A target effective hole mass among crystals of three elements

Among 9 crystals of three elements, we look for one with an effective hole mass of 0.368 mₑ, to within 0.008 mₑ. Each candidate is calculated in turn with r2SCAN+D3(BJ), using GPAW. The crystal structures were relaxed beforehand with PBEsol.

Before choosing, we list the minimum direct gap of each candidate, which earlier calculations have already provided.

```
candidate	structure	minimum direct gap (eV)
Cs2RbI3	I4/mmm	4.54
Na6BiP	P-6m2	0.36
In3AsP2	Imm2	0.73
Ga3AsP2	Imm2	1.95
Al3As2P	I-4m2	2.19
Al3SbAs2	I-4m2	1.62
Cd3HgS4	P-4m2	1.08
Al2InSb3	I-4m2	1.32
GaBP2	P-4m2	0.93
```

Earlier results for crystals of three elements show that those with a larger minimum direct gap mostly have a larger effective hole mass, and this guides the choice.

We start with Ga3AsP2, which gives 0.227 mₑ.

The value falls short, so we go to Al3As2P, whose minimum direct gap of 2.19 eV is larger. We obtain 0.298 mₑ.

Too low. The next candidate, Cs2RbI3, has a larger minimum direct gap of 4.54 eV and gives 1.242 mₑ.

The search closes here without finding the crystal. From what we have computed, and from the rule that steered us, its minimum direct gap ought to lie between 2.19 eV and 4.54 eV. There is, however, no remaining candidate in that range. Of everything tried, Al3As2P came closest, with 0.298 mₑ.